Among 10 point defects in crystals that contain oxygen, I looked for one with a change in volume per atom of 1.150 % to within 0.100 %, running PBEsol in the unnamed plane-wave code on one candidate after the other.

Here is the distance to the site's neighbours of each candidate, taken from earlier calculations:

```
candidate,crystal structure,defect,mean distance to neighbours (Å)
Sr2ZnCu2S2O2,I4/mmm,25% Cl,2.9086
CoPtO2,R-3m,"Zn-doped, cell of 28 atoms",1.9950
CsOs2O6,Fd-3m,"Cl-doped, cell of 36 atoms",2.4200
La2BiO2,I4/mmm,"Sn-doped, cell of 25 atoms",3.8926
ZnSiO3,Ibam,"Mg-doped, cell of 40 atoms",1.9326
CaMo2PbO8,I-4,"V-doped, cell of 24 atoms",1.7297
Mg2ZnO3,P-3m1,"Cu-doped, cell of 36 atoms",2.0511
BaTiO3,Pmm2,"25% Nb, −1% biaxial strain in the (100) plane",1.9925
Bi2SeO2,I4/mmm,"Mo-doped, cell of 25 atoms",2.0319
ScTaO4,P2/c,"C-doped, cell of 24 atoms",2.1799
```

The choice follows a trend seen in earlier results for point defects in crystals that contain oxygen: those with a larger distance to the site's neighbours mostly have a larger change in volume per atom as well. The search begins with Sr2ZnCu2S2O2 with 25% Cl, which gives 4.677 %. To bring the value down, the next candidate has a smaller distance to the site's neighbours: BaTiO3 with 25% Nb (1.9925 Å). The result is 1.093 %. That matches the target within the tolerance, so the search stops with this crystal.